Density of states near the Fermi level among crystals that contain cobalt

We search 12 crystals that contain cobalt for a density of states near the Fermi level of 0.550 states/eV per atom, within 0.030 states/eV per atom. The calculations use rev-vdW-DF2 in CP2K 2026.2. One candidate is done at a time.

From earlier calculations, the mean nearest-neighbour distance is known for every candidate. It is listed below.

| candidate | structure | mean nearest-neighbour distance (Å) |
|---|---|---|
| La2CoNi | R3m | 2.66 |
| ScCo2Si2 | I4/mmm | 2.37 |
| TiGa5Co | P4/mmm | 2.53 |
| FeCoSi4 | R-3m | 2.32 |
| CoSi2 | fluorite | 2.32 |
| CoPtO2 | R-3m | 1.93 |
| HfCo2Si2 | I4/mmm | 2.36 |
| CoNiPt2Si2 | R3m | 2.30 |
| ZrCo2Si2 | I4/mmm | 2.37 |
| CoTe2 | CdI2 type | 2.58 |
| CoNiPt2Si4 | Pm | 2.33 |
| TiTaCo2Ru2 | Imm2 | 2.54 |

Earlier results for crystals that contain cobalt show a trend. Those with a larger mean nearest-neighbour distance mostly have a higher density of states near the Fermi level. This guides the choice.

Start with La2CoNi. Result: 1.102 states/eV per atom. The last result is too high. So a crystal with a smaller mean nearest-neighbour distance is next: CoNiPt2Si4, with 2.33 Å. It gives 0.301 states/eV per atom. The result is below the target. So the next pick is TiGa5Co, with a larger mean nearest-neighbour distance of 2.53 Å. It gives 0.416 states/eV per atom. Since the result is too low, the next candidate has a larger mean nearest-neighbour distance. This is CoTe2, with 2.58 Å. Its result: 0.553 states/eV per atom. That is close enough to 0.550 states/eV per atom. This crystal is the answer.